For Cd3HgSe2S2 (Pmm2), the volume per atom should reach 26.30 Å³, give or take 0.04 Å³. The setting varied is the biaxial strain in the (100) plane, and each run uses PBEsol in GPAW. Runs are available only at the following settings: -1.5, -0.75, 0, +0.75 and +1.5 %.

The search starts at 0 %, which gives 26.51 Å³.
So far the result is too high. It is known that stretching a crystal usually gives it more volume, which points the search toward -1.5 %. That run gives 26.12 Å³.
A linear estimate based on the last two runs suggests -0.81 %. Since -0.75 % is the nearest setting available, that is where the next run goes. It gives 26.31 Å³.
That is within the tolerance of the target, so the search ends after three runs in total.